Screening crystals of space group P3m1 for a target maximum zone-centre phonon frequency without LO shift

We search 10 crystals of space group P3m1 for a maximum zone-centre phonon frequency without LO shift of 998.6 cm⁻¹, allowing a deviation of 20.0 cm⁻¹. The calculations, one candidate at a time, use Tersoff in LAMMPS. Below you find the mean atomic mass of each candidate, taken as known before the search starts.

| candidate | mean atomic mass (u) |
|---|---|
| SiGe3 | 61.49 |
| Si3C | 24.07 |
| SiC2 | 17.37 |
| Si3Ge | 39.22 |
| SiGe7 | 67.06 |
| SiGe5 | 65.21 |
| Si2Ge | 42.93 |
| Si5Ge3 | 44.79 |
| Si7Ge5 | 46.65 |
| Si5Ge | 35.51 |

Since earlier results for crystals of space group P3m1 show that those with a higher mean atomic mass mostly have a lower maximum zone-centre phonon frequency without LO shift, we let the mean atomic mass guide our choice.

We start with Si3Ge, whose maximum zone-centre phonon frequency without LO shift comes out as 517.7 cm⁻¹.

That falls short of the target, so we move to SiC2, which has a lower mean atomic mass of 17.37 u. The calculation gives 1342.9 cm⁻¹.

A straight line through the last two results puts the target at a mean atomic mass of about 26.49 u. Of the candidates left, Si3C is closest, at 24.07 u. It gives 858.1 cm⁻¹.

We were looking for a crystal that meets the target of 998.6 cm⁻¹, and three runs have not produced one. Following the rule that guided the search and taking the results so far into account, such a crystal would need a mean atomic mass somewhere between 17.37 u and 24.07 u. None of the candidates still untried lies in that range, so the search closes here, with the 858.1 cm⁻¹ of Si3C as the closest result.